Among 10 crystals that contain nickel, which one has a formation energy close to −0.294 eV/atom? We accept anything within 0.040 eV/atom. Each run is a PBEsol calculation in Quantum ESPRESSO 7.5. From earlier calculations, we already know the mean nearest-neighbour distance of each candidate. Here they are.

| candidate | structure | mean nearest-neighbour distance (Å) |
|---|---|---|
| FeNi2Si | Heusler | 2.414 |
| FeCo3Ni3Pt | P4mm | 2.476 |
| NiAuO2 | P6_3/mmc | 1.971 |
| NiRu2Mo | P-6m2 | 2.581 |
| TiCoNiSi2 | I-4m2 | 2.330 |
| FeNiPd2 | P2/m | 2.606 |
| Ba2Zr2Ni3O8 | I4/mmm | 2.088 |
| Ti2NiPtSi2 | P2_1/m | 2.399 |
| MnFeNi5Pt | Pmm2 | 2.481 |
| TiNbNi4 | F-43m | 2.487 |

Earlier results for crystals that contain nickel show a trend. Those with a larger mean nearest-neighbour distance mostly have a higher formation energy. We use this to guide the choice.

Take Ba2Zr2Ni3O8 first. It gives −1.924 eV/atom. The value is below the target. Next comes a crystal with a larger mean nearest-neighbour distance: FeNiPd2, at 2.606 Å. Its result is 0.005 eV/atom. Fit a line through the two latest results. It suggests a mean nearest-neighbour distance of roughly 2.526 Å. Among the rest, TiNbNi4 is closest with 2.487 Å. That gives −0.280 eV/atom. That result falls inside the tolerance. The search ends here with this crystal, after three runs.